Here is a search problem. For SiGeO4 (Cmmm), at which strain along [100] under uniaxial stress does the transverse strain come to 0.14 % within 0.03 %? The runs use SevenNet-l3i5 in SevenNet. The available settings are limited to -2.4, -1.2, +1.2 and +2.4 %.

The first run, at -2.4 %, gives 0.35 %. So far the result is too high. Here it helps that a crystal that is stretched in one direction usually shrinks across it. Following that, we move to -1.2 %, which gives 0.16 %. This meets the target of 0.14 % within the tolerance, which took two runs in all.